### Which of the crystals of space group Fm-3m has the wanted formation energy

The question is which of 9 crystals of space group Fm-3m has a formation energy of -1.96 eV/atom, within 0.08 eV/atom. We calculate the formation energy with SevenNet-l3i5 in SevenNet 0.13.0, one candidate at a time.

The table gives the mean atomic mass for each candidate, which we have already.

```
candidate,mean atomic mass (u)
La2ScAlO6,44.6
Li2TaNbO6,38.4
KLiTa2O6,50.4
Ba2ScTaO6,59.7
Cs3HoBr6,104.3
K2ReBr6,82.6
Ba2YTaO6,64.1
ZrHfCd2O6,59.1
Na2AgSbBr6,75.5
```

Among crystals of space group Fm-3m, a higher mean atomic mass has mostly gone with a higher formation energy in earlier results, so we can use the mean atomic mass as a guide.

We start with KLiTa2O6, and its formation energy comes out at -2.61 eV/atom. Too low. We go to a higher mean atomic mass and take Ba2YTaO6, whose mean atomic mass is 64.1 u. That gives -3.16 eV/atom. The rule of thumb doesn't hold for Ba2YTaO6: the result got further from the target, so other things matter besides the mean atomic mass. Since that's too low, we look for a higher mean atomic mass. For Cs3HoBr6 the mean atomic mass is 104.3 u, and the result is -1.94 eV/atom. So this crystal is the match, and the search ends after three runs.